Finding a target lattice thermal conductivity at 300 K among crystals with the wurtzite structure

Question: which of these 8 crystals with the wurtzite structure reaches a lattice thermal conductivity at 300 K of 122 W/(m K), within 4 W/(m K)? We answer it with PET-MAD-S 1.6+D3(BJ) in UPET 0.3.1, one candidate per run.

Below is the mean atomic mass of each candidate. These values are already known.

```
candidate  mean atomic mass (u)
ZnTe                       96.5
AlP                        29.0
CdS                        72.2
BP                         20.9
SiSn                       73.4
GaP                        50.3
InP                        72.9
MgTe                       76.0
```

For crystals with the wurtzite structure, earlier results show that a higher mean atomic mass mostly goes with a lower lattice thermal conductivity at 300 K. We use this to pick the next candidate.

Candidate 1 is ZnTe. We get a lattice thermal conductivity at 300 K of 28 W/(m K). Too low. We move to a lower mean atomic mass and choose MgTe, whose mean atomic mass is 76.0 u. The result is 13 W/(m K). For MgTe, the value went the wrong way. The rule of thumb does not hold here. The mean atomic mass is not the only factor. The search goes on. Since the value is too low, we pick a candidate with a lower mean atomic mass. That is GaP, at 50.3 u, which yields 108 W/(m K). This falls short. We try AlP, with a lower mean atomic mass of 29.0 u. It gives 121 W/(m K). So this crystal is the one we wanted. We stop.